# Matching a required effective hole mass among crystals of space group P31m

Among 10 crystals of space group P31m, one with an effective hole mass of 0.126 mₑ, within 0.020 mₑ, is sought. Calculations use r2SCAN in VASP, one candidate per run. The candidates and their band gaps, from earlier calculations:

| candidate | band gap (eV) |
|---|---|
| Cd5HgTe6 | 0.876 |
| Al3Ga2BN6 | 3.936 |
| Cd12Te2SeS9 | 0.626 |
| Zn6TeS5 | 2.312 |
| Zn6Te5Se | 1.628 |
| Zn6Te5S | 1.595 |
| Al5GaN6 | 4.433 |
| Si6GeSn5 | 0.339 |
| Si6GeC5 | 1.864 |
| Zn6Te5O | 0.440 |

In earlier results for crystals of space group P31m, the band gap and the effective hole mass mostly rise together. A candidate with a larger band gap is therefore expected to have a larger effective hole mass. The search starts with Cd12Te2SeS9: effective hole mass is 0.340 mₑ. To bring the value down, Si6GeSn5 (band gap 0.339 eV, so smaller) is tried: 0.130 mₑ. The result lies within the tolerance, so the search stops at this crystal.